The search covers 13 crystals of space group Cmc2_1 and seeks a band gap of 3.6 eV, within 0.1 eV. The band gap of each candidate is calculated separately with WC in GPAW 26.7.0. Structural relaxation preceded these calculations and was performed with PBEsol. The mean atomic mass of each candidate is already known and is listed below.

| candidate | mean atomic mass (u) |
|---|---|
| Ag5PS4 | 70 |
| Li2GeO3 | 22 |
| Ba2InSbS5 | 75 |
| Ag5SbS4 | 79 |
| Si2P2O | 27 |
| Ba2InSbSe5 | 101 |
| Ba2InSbTe5 | 128 |
| Ag5AsS4 | 74 |
| RbKS3 | 44 |
| Hf2N2O | 80 |
| Na2SiO3 | 20 |
| Pb3IF5 | 94 |
| Si2As2O | 44 |

Among crystals of space group Cmc2_1, a higher mean atomic mass mostly goes with a smaller value of band gap, according to earlier results. The search makes use of this.

Starting with Ag5AsS4, the band gap is found to be 0.7 eV. Because the result is too low, Li2GeO3 is calculated next. Its mean atomic mass of 22 u is lower, and it yields 3.6 eV. The crystal therefore meets the requirement, and no further candidate is examined.